**Finding the biaxial strain in the (0001) plane that gives LiNbO3 (R3c) the static permittivity we want**

We run the unnamed code with PBEsol on LiNbO3 (R3c) and change the biaxial strain in the (0001) plane until the static permittivity lands on 36.70, within 0.40. We can only run calculations at -2, -1, 0, +1 and +2 %, so those are the settings we have to work with.

We start at 0 % and get 38.59.

We're above the target, but with a single run we can't tell which direction helps. So we run at +2 % and get 43.13.

Fitting a straight line to the last two results, we land at roughly -0.8 %. The closest setting is -1 %, and there we get 36.82.

We are within the tolerance now, so we can stop. In total it takes three runs.